Here I determine the strain along [110] under uniaxial stress at which CuS (P4_2/mmc) reaches a transverse strain of −1.0 %, within 0.1 %, by calculation with MACE-MPA-0 in MACE 0.3.16. Only the following settings can be computed: -3, -1.5, +1.5 and +3 %.

I start at −3 %, which gives 1.2 %. The result is too high. I know that a crystal that is stretched in one direction usually shrinks across it, so the next setting is −1.5 %. It gives 0.6 %. A linear estimate from the last two runs puts the target at about +2.5 %. I use the nearest setting, +3 %, and obtain −1.2 %. Since the results at −1.5 % and +3 % bracket the target, I run next at +1.5 %, between the two, and get −0.6 %. The results for +1.5 % and +3 % lie on either side of the target of −1.0 %, and there is no setting between them. Neither is within the tolerance. The closer one is +3 %, with −1.2 %. By linear interpolation the target corresponds to about +2.5 %.